# Dependence of the band gap of Ga5In3As8 (Amm2) on share of Ga replaced by Al

Target: a band gap of 1.470 eV for Ga5In3As8 (Amm2), to within 0.050 eV. Variable: share of Ga replaced by Al. Calculations: HSE03, VASP. The crystal structures were relaxed beforehand with LDA. Calculations are available only at 0, 20, 60, 80 and 100 %.

The first run, at 20 %, gives 1.065 eV. Too low, and with a single point the direction is undetermined. A second run at 80 % yields 1.646 eV. The straight line through the previous two results meets the target at roughly 62 %, so the next run is at 60 %, the closest setting available. It gives 1.451 eV. The deviation from the target 1.470 eV is within the tolerance, so the search stops here.

The following table lists all runs, ordered by time of execution.

| share replaced (%) | band gap (eV) |
|---|---|
| 20 | 1.065 |
| 80 | 1.646 |
| 60 | 1.451 |